Search among crystals that contain aluminium for a target elastic constant C33

This section searches 8 crystals that contain aluminium for an elastic constant C33 of 68.2 GPa ± 5.0 GPa. Calculations use SG4 in VASP, one candidate at a time.

The mean nearest-neighbour distance of each candidate is known from earlier calculations:

| candidate | structure | mean nearest-neighbour distance (Å) |
|---|---|---|
| Al2CoRu | P4/mmm | 2.5055 |
| Al4GaSb2As3 | I-4m2 | 2.5184 |
| Al4GaAs3P2 | I-4m2 | 2.4093 |
| AlAgTe2 | P-4m2 | 2.6669 |
| AlTlAsP | R3m | 2.4358 |
| Al4GaAs3N2 | I-4m2 | 2.2095 |
| Sc2AlGa | P4/mmm | 2.8882 |
| AlO | I4/mmm | 1.9209 |

Among crystals that contain aluminium, a larger mean nearest-neighbour distance has mostly gone with a lower elastic constant C33 in earlier results, and the search uses this.

The first candidate is Al4GaSb2As3. Its elastic constant C33 is 91.4 GPa. This is too high, so a crystal with a larger mean nearest-neighbour distance is next: AlAgTe2, with 2.6669 Å. It gives 66.4 GPa. The result matches 68.2 GPa, so this crystal is the one sought. The search ends after two runs.